# Pressure and the electron mean free path at 300 K of HfN (rock salt)

The search described here concerns the pressure at which the electron mean free path at 300 K of HfN (rock salt) attains 5.7 nm, allowing a deviation of 0.1 nm. It relies on calculations with r2SCAN, run in the unnamed code. Only the settings 0, 5, 10 and 20 GPa are accessible to calculation.

At 0 GPa, the first run produces a value of 4.3 nm.

The search began at the edge of the range of settings, where the computed value proved too low. All remaining candidates lie on a single side, and among them 10 GPa is examined next, with a result of 5.1 nm.

Drawing a straight line through the two most recent runs gives an estimate of about 17.5 GPa. Of the available settings, 20 GPa lies nearest, and the run there gives 5.7 nm.

The value falls within the accepted tolerance, which brings the search to an end after three runs.